Calculations with PET-OMat-S+D3(BJ) in UPET are used to identify which of 14 point defects in crystals that contain nitrogen has a change in volume per atom of 1.7 %, to within 0.2 %. They are done one candidate at a time.

For each candidate, the distance to the site's neighbours has already been calculated. These values are collected in the following table.

```
candidate	crystal structure	defect	mean distance to neighbours (Å)
YAlGaN3	Cc	16.7% Sn	2.056
Ba3SrH6Se12N2	P-6	S-doped, cell of 24 atoms	1.651
NaNO3	R32	P-doped, cell of 45 atoms	1.490
GaIn2N3	Cm	25% Pb	2.247
ScAl2GaN4	Pm	Mg-doped, +3% biaxial strain in the (010) plane, cell of 32 atoms	2.079
Al2InN3	P3m1	Ga-doped, cell of 36 atoms	1.998
Si2N2O	Cmc2_1	Ge-doped, cell of 40 atoms	2.273
SiGeN2O	P2_1	12.5% S	2.298
SiGeSnN4	Pm	Al-doped, cell of 28 atoms	1.838
Mg2GeSnN4	Pc	6.25% C	2.091
ZrZnN2	P3m1	Si-doped, cell of 36 atoms	2.478
MgGeN2	Pna2_1	In-doped, cell of 32 atoms	2.117
AlIn2N3	Cm	16.7% Si	2.460
Sc4InN5	I4/mmm	Ge-doped, cell of 50 atoms	2.126
```

Earlier results for point defects in crystals that contain nitrogen show that those with a larger distance to the site's neighbours mostly have a larger change in volume per atom. This guides the choice of the next candidate.

The calculation for SiGeN2O with 12.5% S, the first candidate, yields 4.1 %.

This is too high, so a crystal with a smaller distance to the site's neighbours is chosen next: Mg-doped ScAl2GaN4, with a distance to the site's neighbours of 2.079 Å. It gives -0.3 %.

The last two results indicate, by a linear estimate, a distance to the site's neighbours of roughly 2.179 Å. Among those left, Ge-doped Sc4InN5 with 2.126 Å is nearest, and its result is -1.2 %.

The result for Ge-doped Sc4InN5 moved away from the target, against the rule of thumb, so the distance to the site's neighbours is not all that counts. The search continues. Since the value lies below the target, Ge-doped Si2N2O follows, with its larger distance to the site's neighbours of 2.273 Å. It yields 1.8 %.

Ge-doped Si2N2O meets the target with 1.8 %.